Finding the share of In replaced by Al that gives InN (wurtzite) a wanted lattice parameter c

For InN (wurtzite), we look for the share of In replaced by Al that brings the lattice parameter c to 5.5956 Å, within 0.0500 Å. Each setting is calculated with PET-OMAD-S, using UPET. The calculations are limited to 0, 33.3, 50, 83.3 and 100 %, and no other settings are possible.

Starting at 100 %, the value comes out as 4.9852 Å. Next run: 50 %, which gives 5.3463 Å. It was chosen because the first run used a setting at one end of the range and gave too low a value, so all remaining candidates lie on one side. A straight line through the last two runs reaches the target at about 15 %. The nearest available setting is 0 %, which gives 5.7234 Å. The target lies between the results at 0 % and 50 %, so the next run is at 33.3 %, between them. It gives 5.4570 Å. The search ends without a match. The target 5.5956 Å lies between the results for 0 % and 33.3 %, which are neighbouring settings, but neither result is within the tolerance. The closer one is 0 %, with 5.7234 Å. A straight line between the two results reaches the target at about 16 %.

All runs from this search are collected below in the order they were carried out.

| share replaced (%) | c (Å) |
|---|---|
| 100 | 4.9852 |
| 50 | 5.3463 |
| 0 | 5.7234 |
| 33.3 | 5.4570 |